Tuning the volume per atom of YTaO4 (P2_1) by biaxial strain in the (001) plane

The aim is to find the biaxial strain in the (001) plane that gives YTaO4 (P2_1) a volume per atom of 11.739 Å³, to within 0.020 Å³. Runs with PBEsol in VASP settle the question. Runs are available only at the following settings: 0, +0.8, +1.6 and +2.4 %.

The first calculation is done at +2.4 % and comes out at 12.038 Å³. So far the result is too high. It is known that stretching a crystal usually gives it more volume, which points the search toward +1.6 %. That run gives 11.931 Å³.

A linear estimate from the last two runs points to about +0.16 %. The run is made at 0 %, the nearest available setting, and yields 11.726 Å³. This is close enough to 11.739 Å³, so no further runs are needed.